### Which of the crystals of space group Pm has the density we want?

Which of 14 crystals of space group Pm has a density of 6.961 g/cm³, within 0.200 g/cm³? Calculations with PET-OMAD-S in UPET, one candidate at a time, can find out.

The mean atomic mass of every candidate is already known and is listed below.

```
candidate,mean atomic mass (u)
Co2Sb2SO,68.24
GaIn3As3P,83.74
ScAl2BN4,20.72
Ge3Sn4C,88.09
Zn2Pb2Te3S,120.00
ScAlIn2N4,44.70
Al5GaAs2P4,39.86
ScAl6GaN8,24.29
ZnCd2Te3,112.17
MgSnPb4Se2S4,104.83
SiGe,50.36
Al3Ga3Sb2As2P2,62.12
Nb2VSbO10,37.04
HfPt3Si4,109.51
```

Guided by earlier results for crystals of space group Pm, the search relies on the finding that those with a higher mean atomic mass mostly show a higher density. To begin, ScAl2BN4 is calculated. Its density is 3.379 g/cm³. To bring the value up, a crystal with a higher mean atomic mass is chosen: GaIn3As3P, at 83.74 u. It gives 5.328 g/cm³. Since the value is below the target, HfPt3Si4 follows, its mean atomic mass of 109.51 u being higher. It returns 11.577 g/cm³. By a linear estimate from the last two results, the target lies near a mean atomic mass of 90.47 u. The closest remaining candidate is Ge3Sn4C, at 88.09 u, which yields 5.844 g/cm³. Below the target, then. Next in line is MgSnPb4Se2S4, chosen for its higher mean atomic mass of 104.83 u, and it gives 6.989 g/cm³. The search stops at MgSnPb4Se2S4, whose value of 6.989 g/cm³ meets the target.